Among 12 crystals that contain indium, I looked for one with a minimum optical phonon frequency of 89.87 cm⁻¹ (within 3.00 cm⁻¹), calculating the candidates one after another with PBEsol in VASP 6.6.1.

From earlier calculations, the bulk modulus of each candidate is already known:

| candidate | structure | bulk modulus (GPa) |
|---|---|---|
| AlGa2In2As5 | R3m | 62.8 |
| In3Ir2 | P-3m1 | 151.6 |
| GaInS2 | Pmn2_1 | 35.9 |
| ScInS2 | R-3m | 54.5 |
| YSc2InN4 | P4/mmm | 188.3 |
| ScInN2 | I4_1/amd | 194.0 |
| Y3Mg2In | P-3m1 | 51.9 |
| ZnIn2SnO6 | R3 | 159.2 |
| Al2InP2N | I-4m2 | 97.8 |
| InB3Sb4 | P-43m | 79.3 |
| LiIn3As2Se2 | P-4m2 | 42.0 |
| InCu2Au | P-3m1 | 115.6 |

Earlier results for crystals that contain indium show that those with a higher bulk modulus mostly have a higher minimum optical phonon frequency, which helps guide the choice of the next candidate. Starting with ScInN2, the calculation gives 140.62 cm⁻¹. Being too high, this calls for a candidate with a bulk modulus that is lower. Al2InP2N, at 97.8 GPa, gives 79.65 cm⁻¹. A straight line through the last two results puts the target at a bulk modulus of about 113.9 GPa. Of the remaining candidates, InCu2Au comes closest at 115.6 GPa, and it gives 65.14 cm⁻¹. For InCu2Au the value went the wrong way despite the rule of thumb, which shows that the bulk modulus alone does not decide the outcome. Even so, the search goes on. Being too low, this calls for a candidate with a bulk modulus that is higher. In3Ir2, at 151.6 GPa, gives 91.44 cm⁻¹. Since this meets the target value 89.87 cm⁻¹, the search is finished.